# Searching crystals that contain lithium for a wanted shear modulus

Which of 11 crystals that contain lithium has a shear modulus of 24 GPa, within 1 GPa? The shear modulus was calculated with MACE-MPA-0 in MACE, one candidate at a time. For reference, here is the mean nearest-neighbour distance of every candidate, taken from previous calculations.

| candidate | structure | mean nearest-neighbour distance (Å) |
|---|---|---|
| LiI | rock salt | 3.0256 |
| Li16Ta2As8O | R-3 | 2.4147 |
| LiNiRhBi | F-43m | 2.7272 |
| Li8ZrSnO8 | Amm2 | 1.9806 |
| LiMn2InTe4 | I-42m | 2.7645 |
| SrLi8CdB4O12 | P2/m | 1.6552 |
| Li6FeCl8 | Fm-3m | 2.5405 |
| Li6SbAs | Amm2 | 2.6009 |
| NaLi3TiSe4 | P-43m | 2.5283 |
| Li4HgP2 | R-3m | 2.5120 |
| Li12I2BrCl9 | C2/m | 2.6279 |

Earlier data on crystals that contain lithium point the way here. Those with a larger mean nearest-neighbour distance mostly show a lower shear modulus.

1. First in line is Li4HgP2. Its shear modulus is 19 GPa.
2. Since the value is too low, the next candidate should have a smaller mean nearest-neighbour distance. That is Li16Ta2As8O, at 2.4147 Å, and it yields 23 GPa.

This crystal is the one we were looking for, so the search stops here.